This brief records a search for the share of O replaced by S that brings the formation energy of Y2O3 (Pbcn) to -2.14 eV/atom, to within 0.08 eV/atom, using PBEsol as implemented in VASP. Calculations are available only at the following settings: 0, 16.7, 50, 83.3 and 100 %.

A first calculation is made at 16.7 %, with the result -3.32 eV/atom. Since the value is too low and the direction is not yet known, 50 % is tried next. The result is -2.72 eV/atom. The straight line through the previous two results meets the target at about 82 %. Taking the nearest available setting, 83.3 %, the value obtained is -2.31 eV/atom. A straight line through the last two runs reaches the target at about 97 %. The nearest available setting, 100 %, gives -2.09 eV/atom. This lies within the tolerance, and the search ends here.